The question was which of 12 crystals of four elements had a band gap of 0.8 eV, within 0.1 eV. We calculated the band gap one candidate at a time, with HSE06 in VASP 6.6.1.

Earlier calculations gave the volume per atom of each candidate. The table lists them.

| candidate | volume per atom (Å³) |
|---|---|
| ZrTi2GeO8 (Cmmm) | 10.7 |
| ZrHfTi2O8 (Cmmm) | 11.4 |
| Cs2AgBiBr6 (Fm-3m) | 37.2 |
| In4SeC2S (I-4) | 21.3 |
| MgSn2SeS2 (I4/mmm) | 23.9 |
| Cd2HgC3N6 (C2/m) | 13.7 |
| Cu2HgSnTe4 (Fmm2) | 30.4 |
| AlGa3In6P10 (C2) | 23.4 |
| Ba2TiPbO6 (Fm-3m) | 14.0 |
| LiInSi2O6 (C2/c) | 11.3 |
| MgZn3Se2S2 (R3m) | 22.2 |
| ScAg2SbS4 (P2/m) | 20.4 |

We relied on a trend seen in crystals of four elements. Where the volume per atom was larger, the band gap was mostly smaller. The next candidate was picked on that basis. The search began with AlGa3In6P10, which gave 1.9 eV. Too high. The next candidate needed a larger volume per atom. Cu2HgSnTe4 had 30.4 Å³ and gave 0.5 eV. Too low. The next candidate needed a smaller volume per atom. MgSn2SeS2 had 23.9 Å³ and gave 0.8 eV. The crystal matched the target. We stopped here.